The aim here is to find the pressure at which GeTe (R3m) has a lattice parameter c of 10.5514 Å, within 0.0300 Å, using PBE calculations in CP2K 2026.2. No intermediate settings are available, as runs are limited to 0, 1, 2, 3 and 4 GPa.

At 1 GPa, the initial run yields 10.8319 Å. Because pressure usually shortens the lattice parameters and the current value is too high, the workflow selects 3 GPa as the next setting. It returns 10.5432 Å. This meets the target of 10.5514 Å within the tolerance, which concludes the search.